This report tracks a search for the biaxial strain in the (0001) plane that brings the volume per atom of LaIr3 (R-3m) to 18.33 Å³ within 0.04 Å³, using PBEsol in the unnamed code. Calculations can be run at -1.6, -0.8, 0, +0.8 and +1.6 % and at no other settings.

Run 1 at 0 % gives 18.13 Å³.
The value so far is too low. Since stretching a crystal usually gives it more volume, the next run used +0.8 %, which gave 18.31 Å³.
The target, 18.33 Å³, is met within tolerance. Search complete.